The search covers 11 crystals that contain gallium for a formation energy of -0.90 eV/atom ± 0.03 eV/atom. Each candidate is calculated separately with PET-OMat-S in UPET. The mean nearest-neighbour distance of each candidate is known from earlier calculations and is listed below.

\begin{tabular}{lr}
\hline
candidate & mean nearest-neighbour distance (Å) \\
\hline
GaSi (I-4m2) & 2.631 \\
GaCuTe2 (P4/mmm) & 2.824 \\
GaAgHg2SeS3 (Cm) & 2.435 \\
YMgGaSnN4 (Pm) & 2.067 \\
Sc3Ga5N8 (P3m1) & 1.996 \\
AlGa3SbAsP2 (Aem2) & 2.436 \\
Nb3Cr3Ga2 (R32) & 2.522 \\
GaIn2N3 (P-3m1) & 2.264 \\
GaIn2AsP2 (P3m1) & 2.498 \\
Ga2Se2S (Imm2) & 2.329 \\
AlGa2SbAs2 (Imm2) & 2.536 \\
\hline
\end{tabular}

Earlier results for crystals that contain gallium show that those with a larger mean nearest-neighbour distance mostly have a higher formation energy. This guides the choice of the next candidate.

The search starts with GaCuTe2: formation energy is -0.07 eV/atom.

The value is too high. GaIn2N3, whose mean nearest-neighbour distance is smaller at 2.264 Å, gives 0.20 eV/atom.

GaIn2N3 shifted the value the wrong way. Mean nearest-neighbour distance does not account for everything here. To bring the value down, Sc3Ga5N8 (mean nearest-neighbour distance 1.996 Å, so smaller) is tried: -0.90 eV/atom.

This is close enough to -0.90 eV/atom. The crystal sought has been found after three runs.